Which strain along [100] under uniaxial stress gives GaCuTe2 (I-42d) a mean nearest-neighbour distance of 2.585 Å, within 0.001 Å? We find out by calculation with r2SCAN in the unnamed code. Only the settings -1.5, 0, +1.5 and +3 % are open to us.

At 0 %, the first run yields 2.590 Å.

At this point the value is too high. A known fact helps here: stretching a crystal usually moves its atoms apart. It points the search toward -1.5 %. The value for -1.5 % is 2.585 Å.

This meets the target within the tolerance. The search took two runs.